# Minimum direct gap of CuAgCl2 (R3m) as a function of pressure

Goal of this search: a minimum direct gap of 0.39 eV for CuAgCl2 (R3m), with a tolerance of 0.01 eV. The setting varied is pressure. Calculations use PBE in Quantum ESPRESSO. Only a limited set of settings is available. It consists of 0, 1.5, 3 and 6 GPa.

At 0 GPa, the first run gives 0.31 eV. At the end of the range, the first run gave a value that is too low. That leaves settings on one side only. Next is 3 GPa, which gives 0.39 eV. The search ends at 3 GPa. Its value of 0.39 eV lies within the tolerance. Total: two runs.